Using SevenNet-0 in SevenNet, we calculate the Young's modulus of 13 crystals that contain silicon one at a time until we find one that reaches 45.7 GPa within 5.0 GPa.

Before starting, we list the volume per atom of each candidate, which is known from earlier calculations.

```
candidate    structure  volume per atom (Å³)
Pd3RuSi8         Pm-3m                15.999
LiCoIrSi         F-43m                11.556
YScSiGeO7           P1                13.015
ScIrSi3           I4mm                16.140
LaMnCoSi2        I-4m2                16.736
YScSi2O7          C2/m                12.552
ZrTiTaNiSi4         Pm                15.742
NbVSi4            C2/m                13.913
VSiC2             P3m1                10.686
SiSbAsO7          P6_3                14.424
Si6GeC7            R3m                10.742
ZnSiO3            Ibam                14.441
Si2Sn3              Cm                29.203
```

Among crystals that contain silicon, a larger volume per atom has mostly gone together with a lower Young's modulus in earlier results. We use this trend to decide which candidate to try next.

1. Our first choice is YScSiGeO7, for which we obtain 134.4 GPa.
2. This is too high, so a crystal with a larger volume per atom is chosen next: ScIrSi3, with a volume per atom of 16.140 Å³. It gives 63.4 GPa.
3. The straight line through the two most recent results reaches the target at a volume per atom of about 16.919 Å³. Choosing the nearest remaining crystal, LaMnCoSi2 with 16.736 Å³, we find 104.9 GPa.
4. Against the rule of thumb, the result for LaMnCoSi2 moved away from the target, so the volume per atom alone does not settle the matter. We proceed with the next step. Since the result is too high, Si2Sn3 comes next. Its volume per atom of 29.203 Å³ is larger. The calculation gives 44.6 GPa.

The result lies close enough to the target of 45.7 GPa, and this crystal is therefore the one sought.